There are 14 films that contain zinc to choose from. We look for one with a surface energy of 0.92 J/m², within 0.05 J/m². The surface energy is calculated with r2SCAN in the unnamed plane-wave code, one candidate at a time. Earlier calculations give the mean nearest-neighbour distance of every candidate. These values are listed below.

| candidate | crystal structure | film | mean nearest-neighbour distance (Å) |
|---|---|---|---|
| ZnCd4Te4Se(100) | I-4m2 | 6.7 Å | 2.6933 |
| Zn4CdTeSe4(11-20) | R3m | 4.1 Å | 2.4177 |
| Ba3ZnN2O(110) | P4/mmm | 11.5 Å | 2.2595 |
| Zn4BeTe2Se3(100) | Imm2 | 6.1 Å | 2.4071 |
| CaZnBiF(100) | P4/nmm | 4.2 Å | 2.4159 |
| ZnGeO3(001) | Pnma | 7.5 Å | 1.8937 |
| SrZn2Ag(110) | P4/mmm | 4.9 Å | 2.8136 |
| MgZnTe2(110) | I-42d | 15.5 Å | 2.6609 |
| ZnHg2Te3(010) | Imm2 | 20.0 Å | 2.7052 |
| Mg3Zn2O5(100) | C2/m | 4.3 Å | 1.8800 |
| ZnCdTe2(11-20) | P3m1 | 6.6 Å | 2.6511 |
| Na6ZnSn2(010) | C2/m | 8.2 Å | 2.9035 |
| ZnS(10-10) | P6_3mc | 11.1 Å | 2.2454 |
| MgZnO2(11-20) | R3m | 8.1 Å | 1.9167 |

The choice is guided by earlier results for films that contain zinc. In those, the mean nearest-neighbour distance and the surface energy mostly move in opposite directions. A larger mean nearest-neighbour distance therefore points to a lower surface energy. ZnHg2Te3(010) is calculated first. Its surface energy is 0.16 J/m². We are below the target. Next is CaZnBiF(100), with a smaller mean nearest-neighbour distance of 2.4159 Å. Its result is 0.40 J/m². The result is below the target. The next candidate should have a smaller mean nearest-neighbour distance. We take ZnS(10-10), whose mean nearest-neighbour distance is 2.2454 Å. It gives 0.90 J/m². This is the crystal we were looking for. The search stops here.